I sought the share of Hf replaced by Zr at which the density of Hf3Si3N8 (R3) comes to 4.6 g/cm³ with a tolerance of 0.1 g/cm³, running PET-OMat-S calculations in UPET at several settings. Calculations are available only at the following settings: 0, 33.3, 66.7 and 100 %.

I started the search at 0 %, where the value comes out as 7.3 g/cm³. I began at one end of the range of settings, and the result there was too high. All remaining candidates lie on the opposite side, so the second run uses 66.7 %. It gives 5.5 g/cm³. I continued in the same direction, to 100 %, since the previous step had not gone far enough. The result there is 4.6 g/cm³. With this result inside the tolerance, no further runs are needed. The search took three runs.